For Hf2TiWO8 (C2/m), the biaxial strain in the (010) plane is sought at which the mean nearest-neighbour distance equals 2.024 Å to within 0.001 Å. The mean nearest-neighbour distance is calculated with PBE using GPAW. No settings other than -0.8, 0, +0.8 and +1.6 % could be computed in this series.

The series began at 0 %, with a result of 2.017 Å. Since the value so far is too low and stretching a crystal usually moves its atoms apart, the search continued with +0.8 %. This run gave 2.024 Å. The result agrees with the target of 2.024 Å within the tolerance, so no further runs are needed. The search took two runs.